We look for a minimum optical phonon frequency of 41.67 cm⁻¹, within 4.00 cm⁻¹, among 13 crystals of space group R3m. The candidates are calculated one after the other with PBEsol, run in SIESTA.

The mean atomic mass of every candidate is known beforehand and is shown below.

```
candidate   mean atomic mass (u)
Si3Sn                         51
InCuTeS                       85
GaInSbN                       80
Si3Ge                         39
CdHgTeSe                     130
GaInSbAs                      95
GaBP2                         36
Al2SbP                        52
ZnCdTe2                      108
ScCdPS                        55
MgCdO2                        42
NbAu3Te3Se                   143
SiSnC2                        43
```

In earlier results for crystals of space group R3m, crystals with a higher mean atomic mass mostly show a lower minimum optical phonon frequency. The choice of candidate follows this trend.

We start the search with NbAu3Te3Se and obtain 29.30 cm⁻¹. Too low. To bring the value up, we move to a lower mean atomic mass. The next candidate is CdHgTeSe with 130 u, and it gives 22.63 cm⁻¹. For CdHgTeSe the value went the wrong way, although the rule of thumb said otherwise. The mean atomic mass alone does not decide the outcome, and we continue. We are below the target, so the next crystal should have a lower mean atomic mass. ZnCdTe2 fits, with 108 u, and gives 29.46 cm⁻¹. A linear estimate from the last two results points to a mean atomic mass of about 69 u. Among the remaining crystals, GaInSbN is closest at 80 u, and it yields 55.78 cm⁻¹. The last two results define a straight line. It reaches the target at a mean atomic mass of roughly 95 u, so we take GaInSbAs, with 95 u. The result is 42.96 cm⁻¹. This crystal meets the target of 41.67 cm⁻¹. The search took five runs.